This section looks for one among 12 crystals of the CsCl type with a transverse speed of sound of 3.060 km/s, within 0.100 km/s. Candidates are calculated one at a time with WC in SIESTA 5.4.2.

For each candidate, the volume per atom is already known from earlier calculations. The following table gives these values.

| candidate | volume per atom (Å³) |
|---|---|
| LiPd | 12.8 |
| ScRu | 16.0 |
| VMn | 11.5 |
| CaTl | 28.4 |
| CsBr | 37.6 |
| FeSi | 10.3 |
| HfRu | 16.6 |
| TaNb | 17.7 |
| WMo | 15.7 |
| YAg | 22.8 |
| LuAg | 21.4 |
| FeRh | 13.2 |

For crystals of the CsCl type, a larger volume per atom mostly goes with a lower transverse speed of sound. The search uses this as a guide.

LuAg is the first candidate. Its transverse speed of sound is 1.874 km/s. This is too low. So the next candidate should have a smaller volume per atom. It is VMn, with a volume per atom of 11.5 Å³. It gives 4.143 km/s. On a straight line through the last two points, the target lies at a volume per atom of about 16.2 Å³. ScRu, with 16.0 Å³, is nearest among those left. Its result is 2.809 km/s. A straight line through the last two results puts the target at a volume per atom of about 15.2 Å³. Of the candidates left, WMo comes nearest, at 15.7 Å³. It gives 3.120 km/s. This crystal is the one sought. The search took four runs.